# Crystals that contain oxygen: looking for a chosen effective electron mass

Using r2SCAN in VASP, we go through 9 crystals that contain oxygen one by one, looking for an effective electron mass of 1.3 mₑ within 0.1 mₑ.

We already have the minimum direct gap for all candidates from earlier calculations. Here they are:

| candidate | structure | minimum direct gap (eV) |
|---|---|---|
| Na2MgC2O6 | R-3 | 5.3 |
| Mg2HfGeO6 | Cc | 3.9 |
| PbZrO3 | Amm2 | 3.4 |
| WPb2O5 | C2/m | 3.5 |
| ZrO2 | fluorite | 4.3 |
| Al3InO6 | R3 | 4.6 |
| Na2Ta4O11 | R-3c | 4.1 |
| VIn2PO8 | Amm2 | 3.7 |
| SrSn2PbO6 | Fm-3m | 2.2 |

For crystals that contain oxygen, earlier calculations suggest that the minimum direct gap and the effective electron mass tend to rise together: a larger minimum direct gap mostly means a larger effective electron mass. That guides which candidate to try.

1. First up is Al3InO6, with an effective electron mass of 0.4 mₑ.
2. That is too low, so a crystal with a larger minimum direct gap is next: Na2MgC2O6, whose minimum direct gap is 5.3 eV. It gives 1.2 mₑ.

So this is the one, and no further candidates need checking.